## Dependence of the minimum direct gap of Al2GaP3 (I-4m2) on strain along [001] under uniaxial stress

We determine the strain along [001] under uniaxial stress at which the minimum direct gap of Al2GaP3 (I-4m2) reaches 1.699 eV, within 0.010 eV, using PBEsol calculations in VASP. Calculations are available only at -0.8, 0, +0.8 and +1.6 %.

The calculation at 0 %, the starting point, gives 1.726 eV. A single run leaves the direction open, and the value is above the target. We therefore calculate at +1.6 % as well and obtain 1.781 eV. A straight line through the last two runs reaches the target at about −0.79 %. The nearest available setting, −0.8 %, gives 1.654 eV. Neither −0.8 % nor 0 % reaches 1.699 eV within the tolerance, although the two neighbouring settings bracket it. A linear fit through both results gives about −0.30 %. The best available setting is 0 %, with 1.726 eV.